Which of 12 crystals that contain yttrium has a transverse speed of sound of 3.75 km/s within 0.10 km/s? Candidates are calculated one after the other with MACE-MPA-0 in MACE.

The table below gives the mean atomic mass for each candidate.

```json
[
  {"candidate": "LuY", "structure": "P-3m1", "mean atomic mass (u)": 131.94},
  {"candidate": "YScAlN3", "structure": "P2/m", "mean atomic mass (u)": 33.81},
  {"candidate": "YMgGe", "structure": "Cmcm", "mean atomic mass (u)": 61.95},
  {"candidate": "LaY7H8O8", "structure": "P4mm", "mean atomic mass (u)": 37.39},
  {"candidate": "YScGa2O6", "structure": "R3", "mean atomic mass (u)": 36.93},
  {"candidate": "YTiAl2O6", "structure": "P4/mmm", "mean atomic mass (u)": 28.67},
  {"candidate": "Y2FeCo3B4", "structure": "C222", "mean atomic mass (u)": 45.37},
  {"candidate": "YWO4", "structure": "Cmmm", "mean atomic mass (u)": 56.12},
  {"candidate": "YCuTeO", "structure": "P3m1", "mean atomic mass (u)": 74.01},
  {"candidate": "YPdSn", "structure": "half-Heusler", "mean atomic mass (u)": 104.68},
  {"candidate": "LuYHg6", "structure": "R-3m", "mean atomic mass (u)": 183.43},
  {"candidate": "YAl3", "structure": "Cu3Au type", "mean atomic mass (u)": 42.46}
]
```

In earlier results for crystals that contain yttrium, mean atomic mass and transverse speed of sound mostly change in opposite directions. Candidates are chosen accordingly. YMgGe is calculated first and gives 3.08 km/s. The result falls short of the target. The next candidate has a lower mean atomic mass: LaY7H8O8 (37.39 u), which gives 3.72 km/s. This meets the target of 3.75 km/s, so the search ends with this crystal after two runs.